Which of 8 films that contain lithium has an ionisation energy of 3.59 eV, within 0.07 eV? We calculate the ionisation energy for one candidate at a time with LAK in VASP. All structures had been relaxed beforehand with r2SCAN.

The table below lists the band gap of each candidate from earlier calculations.

| candidate | crystal structure | film | band gap (eV) |
|---|---|---|---|
| LiBO2(010) | P2_1/c | 10.9 Å | 5.899 |
| Li2GeO3(100) | Cmc2_1 | 14.5 Å | 4.623 |
| Li4HN(110) | I4_1/a | 8.5 Å | 2.029 |
| Li2S(11-20) | P6_3/mmc | 3.9 Å | 3.292 |
| Li2GePbS4(100) | I-42m | 16.2 Å | 2.343 |
| LiCl(110) | rock salt | 8.9 Å | 5.687 |
| Li2CN2(100) | I4/mmm | 3.7 Å | 3.808 |
| LiC(100) | Immm | 5.4 Å | 3.873 |

The search is guided by earlier results for films that contain lithium: where the band gap is larger, the ionisation energy is mostly higher too.

For Li2CN2(100), the first candidate, the calculation gives 5.12 eV. This is too high, so the next candidate has a smaller band gap: Li4HN(110), with 2.029 eV. It gives 3.58 eV. The search ends with this crystal, which meets the target after two runs.